The aim is to find the strain along [010] under uniaxial stress at which Li8SiGeO8 (Amm2) attains a band gap of 4.41 eV, to within 0.01 eV. Calculations with PBEsol in GPAW provide the answer. A prior relaxation with PBE supplies the crystal structures for these calculations. Only the settings -0.5, 0, +0.5 and +1 % enter the calculations, so the answer must come from among them.

The first run, at 0 %, gives 4.38 eV.

We need a second point to find the direction, as the result is too low. At -0.5 %, the calculation yields 4.41 eV.

This is within the tolerance of the target value, so the search ends.